**Finding the share of C replaced by B that gives MgCN2 (P6_3/mmc) a wanted maximum gap near the Fermi level**

At which share of C replaced by B does the maximum gap near the Fermi level of MgCN2 (P6_3/mmc) reach 3.25 eV, within 0.02 eV? We answer this with LDA calculations in CP2K. Before these calculations, the structures had been relaxed with a different method, r2SCAN. Only the settings 0, 5.56, 12.5 and 25 % are available for runs.

A first run at 0 % gives 3.66 eV. The first result, taken at an end of the range, was too high. That leaves settings on one side only, so we go on with 12.5 %, which yields 3.40 eV.

From the last two runs, a linear estimate puts the target at about 19.7 %. At 25 %, the nearest available setting, the result is 3.24 eV. That is close enough to 3.25 eV, so we stop.